Tuning the minimum direct gap of Zn6SeS5 (P3m1) by biaxial strain in the (0001) plane

The question is which biaxial strain in the (0001) plane gives Zn6SeS5 (P3m1) a minimum direct gap of 1.47 eV, within 0.01 eV. Runs at several settings with PBEsol in GPAW 26.7.0 answer it. For reference, the available settings are -3, -2, -1 and 0 %, and no others.

We begin at -1 %, which gives 1.56 eV. The value is above the target, and a single run cannot tell the direction, so we try -3 % next. The result is 1.47 eV. This falls within the tolerance, so the search is complete.